We search 11 crystals that contain magnesium for an effective electron mass of 0.335 mₑ, within 0.020 mₑ. Each candidate is calculated in turn with PBE+D3(BJ) in SIESTA.

The band gap of each candidate is known from earlier calculations:

| candidate | band gap (eV) |
|---|---|
| MgZn2SnO4 (C2/m) | 1.07 |
| MgZnGe2O6 (R3) | 2.63 |
| Mg4H5F3 (Imm2) | 4.42 |
| Mg2AsCl (P3m1) | 1.37 |
| MgSnO2 (P2_1/m) | 1.69 |
| Mg2GeH2O5 (Imm2) | 3.47 |
| Mg2ZnHgTe3Se (Pm) | 0.56 |
| MgZn3TeS3 (P3m1) | 0.45 |
| K2Mg2BiSb (P4mm) | 0.97 |
| MgZnSiGeO6 (R3) | 3.36 |
| Mg2SbCl (R3m) | 0.65 |

The choice is guided by earlier results for crystals that contain magnesium. In these, the effective electron mass is mostly larger where the band gap is larger. First candidate: MgZn2SnO4. Result: 0.682 mₑ. This is too high. A crystal with a smaller band gap is next: MgZn3TeS3, with 0.45 eV. It gives 0.168 mₑ. From a straight line through the last two points, the target lies near a band gap of 0.65 eV. We take Mg2SbCl, at 0.65 eV, and get 0.322 mₑ. This crystal is the one that was looked for.